At which biaxial strain in the (010) plane does the mean nearest-neighbour distance of Fe2CoNiB4 (Pm) reach 1.9554 Å, within 0.0002 Å? This is answered here by calculations with MACE-MPA-0 in MACE. For reference, the available settings are 0, +1, +2 and +3 %, and no others.

We begin at +2 %, which gives 1.9515 Å. Since the result is too low and the direction is not yet known, the next run is at 0 %. It yields 1.9559 Å. The target lies between the results at 0 % and +2 %, so the next run is at +1 %, between the two. It gives 1.9553 Å. With this, the target of 1.9554 Å is reached within the tolerance, and no further runs are needed.

All runs described so far appear in the following table, in the order they were carried out.

```
strain (%),mean nearest-neighbour distance (Å)
2,1.9515
0,1.9559
1,1.9553
```